This section concerns the biaxial strain in the (10-10) plane needed for the in-plane stress of MgZnCd4S6 (P3m1) to reach -1.860 GPa, within a tolerance of 0.200 GPa. I ran PET-MAD-S 1.6 calculations in UPET 0.3.1 at successive settings. Calculations can be carried out only at the following settings: -2.4, -1.2, +1.2 and +2.4 %.

The initial calculation at +2.4 % resulted in 2.067 GPa. It is known that more stretching needs more tensile stress. As my value so far was too high, I moved to -1.2 %, where the calculation gave -0.979 GPa. From a linear estimate through the last two points, the target should lie at roughly -2.2 %. I chose -2.4 % as the nearest available setting, which gave -1.966 GPa. With this value inside the tolerance, I stopped the search after three runs in total.

Below, each of the runs described above appears in the order in which I performed it.

```
strain (%),in-plane stress (GPa)
2.4,2.067
-1.2,-0.979
-2.4,-1.966
```